Searching crystals that contain zirconium for a target volume per atom

Which of the 15 crystals that contain zirconium reaches a volume per atom of 30.0 Å³, within 0.4 Å³, follows from calculations with PBE+D3(BJ) in VASP, run for one candidate at a time. Below, the table shows the mean atomic mass of each candidate, available beforehand.

| candidate | structure | mean atomic mass (u) |
|---|---|---|
| ZrSnSe3S | Pm | 79.8 |
| ZrTaNbPtS8 | P2/m | 68.1 |
| Zr2Te3Se | P-3m1 | 107.4 |
| ZrHfCl4F4 | P2 | 48.8 |
| ZrHfSe2S2 | P3m1 | 82.0 |
| ZrPtP2F2 | Pm | 64.4 |
| ZrVSe2S2 | P-3m1 | 60.7 |
| Zr2HfSe6 | P-31m | 92.8 |
| Zr2Se3S | P-3m1 | 75.2 |
| ZrS2 | CdI2 type | 51.8 |
| Zr2HfSnTe8 | P2/m | 125.0 |
| ZrHfTi2S8 | P2/m | 51.8 |
| ZrZnI6 | R3 | 114.8 |
| ZrTiPTe2 | C2/m | 85.1 |
| Zr3HfSe8 | P-3m1 | 90.3 |

In earlier results for crystals that contain zirconium, the volume per atom is mostly larger when the mean atomic mass is higher. The candidates are chosen with this in mind.

The search starts with ZrHfTi2S8, whose volume per atom comes out at 19.9 Å³. That is too low, so the next candidate has a higher mean atomic mass: Zr2Te3Se, with a mean atomic mass of 107.4 u. It gives 28.0 Å³. A linear estimate from the last two results places the target near a mean atomic mass of 121.1 u. The closest candidate left is Zr2HfSnTe8, at 125.0 u, which yields 29.8 Å³. This crystal meets the target of 30.0 Å³, so no further candidate follows.